### A hunt through films that contain aluminium for a target surface energy

Which of 9 films that contain aluminium has a surface energy of 0.934 J/m², within 0.050 J/m²? To find out, we calculate the surface energy with PET-MAD-S 1.6+D3(BJ) in UPET 0.3.1, one candidate at a time.

From previous calculations, the candidates have these values of mean nearest-neighbour distance:

| candidate | crystal structure | film | mean nearest-neighbour distance (Å) |
|---|---|---|---|
| YAlO3(11-20) | R-3c | 8.0 Å | 1.928 |
| Al2SbP(11-20) | R3m | 8.2 Å | 2.419 |
| AlGaInAs3(11-20) | P3m1 | 10.4 Å | 2.465 |
| BaAl2Te4(100) | I422 | 4.2 Å | 2.765 |
| ZnAlPS(11-20) | R3m | 5.7 Å | 2.274 |
| Al3Ga2As5(11-20) | R3m | 8.1 Å | 2.426 |
| LiAlO2(001) | P4_12_12 | 6.3 Å | 1.732 |
| AlGa2InSb4(11-20) | P3m1 | 8.8 Å | 2.655 |
| AlSb(110) | zinc blende | 6.6 Å | 2.646 |

For films that contain aluminium, earlier results show that mean nearest-neighbour distance and surface energy tend to move in opposite directions: a larger mean nearest-neighbour distance mostly means a lower surface energy. We use this to pick the next candidate.

YAlO3(11-20) goes first, and its surface energy comes out at 1.803 J/m². The value lies above the target. A crystal with a larger mean nearest-neighbour distance should help, so AlGaInAs3(11-20) (2.465 Å) is next, giving 0.788 J/m². The linear estimate from the last two results is a mean nearest-neighbour distance of about 2.388 Å. That makes Al2SbP(11-20), with 2.419 Å, the nearest remaining match, and it gives 0.770 J/m². So Al2SbP(11-20) went the wrong way. The rule of thumb does not always hold, and the mean nearest-neighbour distance is only part of the picture. Since the value falls short, we look for a smaller mean nearest-neighbour distance and choose ZnAlPS(11-20), with 2.274 Å. Its result is 0.982 J/m². That matches the target of 0.934 J/m², so this crystal is the one the search was after.